At which pressure does the band gap of AlBAsN (R3m) come to 0.982 eV, within 0.005 eV? I tried to answer this with HSE06 calculations in VASP. The geometries were relaxed beforehand, using PBEsol. I could only run the calculations at 0, 2, 4 and 6 GPa, so the answer has to come from those settings.

My first run, at 2 GPa, gives 0.953 eV. That is too low, and one run does not tell me which way to go, so I tried 4 GPa next. It gives 0.922 eV. Drawing a straight line through the last two results, I expect the target near 0.1 GPa. I ran the closest available setting, 0 GPa, and got 0.985 eV. This is within the tolerance, so the search is over.

I have gathered all of these runs in the table that follows, listed in the order I ran them.

```
pressure (GPa)  band gap (eV)
2                       0.953
4                       0.922
0                       0.985
```